On the strain along [100] under uniaxial stress at which BaNiF4 (Cmc2_1) attains a set uniaxial stress

At which strain along [100] under uniaxial stress does the uniaxial stress of BaNiF4 (Cmc2_1) come to −1.17 GPa, within 0.20 GPa? Calculations with PBEsol, run in VASP 6.6.1, are used to answer this. The available settings are limited to -1.5, -0.75, +0.75 and +1.5 %.

The search begins at −1.5 %, which gives −1.53 GPa. The value so far is too low. Since more stretching needs more tensile stress, +0.75 % was run next. It gave 0.74 GPa. Since the target falls between the results at −1.5 % and +0.75 %, a setting between them, −0.75 %, is tried. It gives −0.76 GPa. No available setting satisfies the tolerance. −1.5 % and −0.75 % are neighbours whose results enclose −1.17 GPa, but neither is close enough. −1.5 % is the closest, with −1.53 GPa. Linear interpolation between them gives about −1.15 %.